The lattice parameter a of Si (Ia-3) as a function of share of Si replaced by Ge

Using UPET with PET-OMAD-S, we search for the share of Si replaced by Ge giving Si (Ia-3) a lattice parameter a of 6.607 Å, within 0.020 Å. Runs can only be done at 0, 37.5, 50, 87.5 and 100 %.

At 50 %, the first result is 6.755 Å. The value is above the target. With only one point, the direction is unclear, so we try 37.5 % and get 6.713 Å. Next, a linear estimate: about 6 %. The nearest available setting is 0 %, and it gives 6.599 Å. That is close enough to the target of 6.607 Å, and the search stops here.

The following table gives each run in turn, from first to last.

```
share replaced (%)  a (Å)
50                  6.755
37.5                6.713
0                   6.599
```